**Finding the share of P replaced by As at which GaP (zinc blende) reaches a chosen density**

The aim here is a density of 5.05 g/cm³ for GaP (zinc blende), accurate to 0.05 g/cm³, and the setting to vary is the share of P replaced by As. All runs use PBE in VASP 6.6.1. It is worth stating the constraint explicitly: the only settings available for runs are 0, 25, 50, 75 and 100 %.

The first calculation is done at 75 %. It gives 4.83 g/cm³.

That is too low, and from one run we cannot tell which way to go. So we try 50 % as well, which gives 4.58 g/cm³.

The straight line through the two most recent results crosses the target close to 97 %. So we run at 100 %, the nearest setting, and get 5.06 g/cm³.

That lies within the tolerance of the target, so the search ends here.